Effect of share of Ga replaced by In on the volume per atom of Al2Ga3Sb4As (Imm2)

The question is which share of Ga replaced by In brings the volume per atom of Al2Ga3Sb4As (Imm2) to 30.068 Å³, within 0.200 Å³. It is answered with r2SCAN in the unnamed code. The data set covers 0, 33.3, 66.7, 83.3 and 100 % and no other settings.

At 0 %, the first run gives 27.767 Å³. At the end setting of the first run, the value was too low. So the search can only move one way. 33.3 % comes next, with a result of 28.905 Å³.

Drawing a straight line through the last two results puts the target near 67 %. The closest setting we can use is 66.7 %. The result is 30.088 Å³. The run at 66.7 % gives 30.088 Å³ and meets the target of 30.068 Å³. It took three runs in all.